The task is to find the biaxial strain in the (001) plane at which Zn3P2 (Ia-3) has a volume per atom of 19.19 Å³, to within 0.03 Å³. I use PBE in VASP 6.6.1 for the runs. Only the following settings can be used for a run: 0, +1, +2 and +3 %.

At 0 %, the first calculation yields 18.82 Å³.

At this point the result was too low. It is known that stretching a crystal usually gives it more volume, so the next run used +2 % and gave 19.20 Å³. With that, the target is met and no further runs are needed.